### Finding a crystal of a chosen effective hole mass among crystals that contain barium

A search is made among 9 crystals that contain barium for an effective hole mass of 1.236 mₑ, within 0.090 mₑ. One candidate at a time is calculated, with PBE in GPAW 26.7.0. The geometries used here come from an earlier relaxation with PBEsol. Earlier calculations give the following values of band gap for the candidates.

| candidate | band gap (eV) |
|---|---|
| BaLiGaP2 (I-4m2) | 0.448 |
| BaSr3Mg2P3Cl3 (Cm) | 0.565 |
| BaTi3Pb2O9 (Cmmm) | 1.674 |
| BaSrW2O8 (I-4) | 4.453 |
| BaLi2GeSe4 (I-42m) | 1.248 |
| BaW2PbO8 (I-4) | 3.612 |
| BaCaHf2O6 (I-42m) | 4.178 |
| BaZrPb2O7 (Imma) | 0.646 |
| Cs2BaSnBr5Cl (Amm2) | 1.933 |

Earlier results for crystals that contain barium show that those with a larger band gap mostly have a larger effective hole mass. This was used to guide the choice.

First candidate: BaLi2GeSe4. Result: 0.672 mₑ. The result is too low, so a crystal with a larger band gap is taken next: Cs2BaSnBr5Cl, with 1.933 eV. It gives 0.345 mₑ. Contrary to the rule of thumb, the value for Cs2BaSnBr5Cl lies further from the target. Evidently more than the band gap matters. The search proceeds. To bring the result up, BaCaHf2O6 is calculated next, with a larger band gap of 4.178 eV. It gives 1.253 mₑ. The crystal sought has been found.